For Sn (I4_1/amd), I want to know at which pressure the lattice parameter a equals 5.78 Å to within 0.01 Å. I run VASP 6.6.1 with PBEsol at a series of settings to find out. For this question I am limited to the settings 0, 1.5, 3 and 4.5 GPa, and I cannot place runs between them.

At 0 GPa I get 5.83 Å.

The value so far was too high. Since pressure usually shortens the lattice parameters, I moved to 1.5 GPa, on the side this points to, and obtained 5.78 Å. With that, the target of 5.78 Å is met within the tolerance, after two runs in total.